The aim here is to find the pressure that gives HfS2 (CdI2 type) a band gap of 0.86 eV, within 0.02 eV. All runs use PBE+D3(BJ), in the unnamed code. The available runs are limited to -1, 0, 0.3, 0.7, 1.5, 3, 5, 7.5 and 10 GPa.

Starting at 0.7 GPa, the value is 0.74 eV. This lies below the target. To find the direction, a second run is made at 1.5 GPa. The result is 0.64 eV.

A straight line through the last two runs reaches the target at about -0.26 GPa. The nearest setting available is 0 GPa. It gives 0.85 eV. That is within the tolerance, so no further run is needed.

The table that follows summarises the runs. Their order is the order of calculation.

| pressure (GPa) | band gap (eV) |
|---|---|
| 0.7 | 0.74 |
| 1.5 | 0.64 |
| 0 | 0.85 |